For ZrTa6C7 (R-3m), we look for the strain along [0001] under uniaxial stress that gives a transverse strain of 0.55 % within 0.05 %. The transverse strain is calculated with PBEsol, using the unnamed plane-wave code. The available settings are -2, -1, +1 and +2 %. Values between them cannot be run.

The first run, at +1 %, gives −0.26 %. At this point the result is too low. It is known that a crystal that is stretched in one direction usually shrinks across it. Applying this, the next setting is −1 %, and the run gives 0.27 %. The linear estimate from the last two runs is about −2.1 %. At −2 %, the nearest available setting, the result is 0.54 %. This result is within the tolerance, and the search ends after three runs.